Finding a crystal with a set band gap among films that contain zinc

Goal: find among 10 films that contain zinc a crystal whose band gap is 1.1 eV, within 0.1 eV. Each candidate was calculated separately with r2SCAN in the unnamed code. Each candidate's mean nearest-neighbour distance had been calculated earlier. These values are given below.

| candidate | crystal structure | film | mean nearest-neighbour distance (Å) |
|---|---|---|---|
| Zn5TeSe2S2(100) | Imm2 | 6.0 Å | 2.370 |
| Th3LaZn2(110) | Fmm2 | 7.3 Å | 2.990 |
| TaZn2N3(100) | Cmc2_1 | 14.6 Å | 1.941 |
| ZnAlNO(100) | Pca2_1 | 5.5 Å | 1.782 |
| SrCaZn4P4(010) | C2/m | 6.0 Å | 2.489 |
| MgZn2P2(11-20) | P-3m1 | 3.9 Å | 2.386 |
| Na2HfZnO4(010) | C2/m | 4.7 Å | 2.041 |
| Zn4CdTeSe4(100) | Imm2 | 8.2 Å | 2.449 |
| Y2ZnPt(110) | P4/mmm | 7.5 Å | 2.956 |
| InGaZnO4(11-20) | R3m | 6.6 Å | 1.932 |

For films that contain zinc, earlier results indicated that the band gap is mostly smaller where the mean nearest-neighbour distance is larger. The choice was guided by this.

We started with Y2ZnPt(110), which gave 0.0 eV.

The result fell short of the target, so we went to Zn4CdTeSe4(100), whose mean nearest-neighbour distance of 2.449 Å is smaller. It gave 2.0 eV.

Since the result was too high, we chose SrCaZn4P4(010), with a larger mean nearest-neighbour distance (2.489 Å). Its result was 1.1 eV.

This was the crystal we were looking for, so the search ended after three runs.